The question here is at which biaxial strain in the (10-10) plane the Fermi velocity of HfTaC2 (R-3m) reaches 7.97 ×10⁵ m/s, within 0.01 ×10⁵ m/s. We answer it with r2SCAN calculations in GPAW 26.7.0. Runs can be done at -3, -2, -1 and 0 %, but not at any setting in between or beyond.

We start at 0 % and get 7.82 ×10⁵ m/s. The first run used the setting at one end of the range, and its value came out too low. That leaves only settings on one side, so the next run uses −2 %. It gives 7.92 ×10⁵ m/s. A straight line through the last two runs reaches the target at about −3.0 %. The nearest available setting is −3 %, which gives 7.97 ×10⁵ m/s. That is close enough to the target of 7.97 ×10⁵ m/s, so the search ends after three runs.